At which biaxial strain in the (001) plane does the volume per atom of BaSrZr2O6 (P4/mmm) reach 14.814 Å³, within 0.030 Å³? Calculations with r2SCAN in VASP 6.6.1 answer this question. Calculations can only be run at 0, +1, +2 and +3 %.

The search begins at 0 %, which gives 14.587 Å³. Because stretching a crystal usually gives it more volume, a value that is too low calls for a move toward +1 %. The run there gives 14.810 Å³. Since the result falls within the tolerance of the target, the search ends.